**Searching among crystals of space group R-3m that contain sulfur for a crystal with a prescribed band gap**

We search 11 crystals of space group R-3m that contain sulfur for a crystal with a band gap of 0.85 eV, accepting deviations up to 0.06 eV. Each candidate is calculated separately with PBEsol in GPAW.

For each candidate, the volume per atom is already known from previous calculations, as the table shows.

| candidate | volume per atom (Å³) |
|---|---|
| CsBiS2 | 29.684 |
| Co3Pb2S2 | 16.098 |
| BaPbS2 | 28.794 |
| NaTlS2 | 21.842 |
| Cd2TeS | 23.094 |
| AlAgS2 | 19.334 |
| CsPt2S3 | 25.284 |
| Rh3Sn2S2 | 17.439 |
| HfSn3S8 | 22.953 |
| TiSn3S8 | 22.169 |
| PtSn3S8 | 22.477 |

The choice of candidate follows a trend seen in earlier results for crystals of space group R-3m that contain sulfur: where the volume per atom is larger, the band gap is mostly larger as well. The search starts with Co3Pb2S2, whose band gap is calculated to be 0.00 eV. Because the last result is too low, we move to NaTlS2, whose volume per atom of 21.842 Å³ is larger. The calculation yields 0.77 eV. By a straight line through the last two results, the target lies near a volume per atom of 22.439 Å³. PtSn3S8 comes closest among the rest (22.477 Å³) and gives 0.86 eV. This lies within the tolerance around the target of 0.85 eV, so this crystal is the one sought, found after three runs.